The task is to find, among 10 crystals of space group Cm, one whose mean nearest-neighbour distance is 2.5560 Å, within 0.0300 Å. I calculate candidates one by one with PBEsol+D3 in SIESTA 5.4.2. Here is the known mean atomic mass of every candidate.

\begin{tabular}{lr}
\hline
candidate & mean atomic mass (u) \\
\hline
Al2PN & 24.74 \\
In2PN & 68.66 \\
In3AsP2 & 80.22 \\
Ga2PN & 46.11 \\
In8SeS7 & 76.37 \\
AlIn4AsP4 & 68.51 \\
In6SbAs3P2 & 91.45 \\
Zn4S3O & 46.71 \\
Sb4TeSe3S2 & 91.57 \\
Sb4SeS5 & 72.63 \\
\hline
\end{tabular}

For crystals of space group Cm, earlier results show the mean atomic mass and the mean nearest-neighbour distance mostly rising together. I use this to pick the next candidate. The first candidate is In2PN, with a mean nearest-neighbour distance of 2.2790 Å. Since the result lies below the target, I pick In6SbAs3P2, whose mean atomic mass is higher at 91.45 u. It gives 2.6010 Å. That is too high, so I take a crystal with a lower mean atomic mass next: In8SeS7, whose mean atomic mass is 76.37 u. It gives 2.5503 Å. This lies within the tolerance, so the search ends with this crystal after three runs.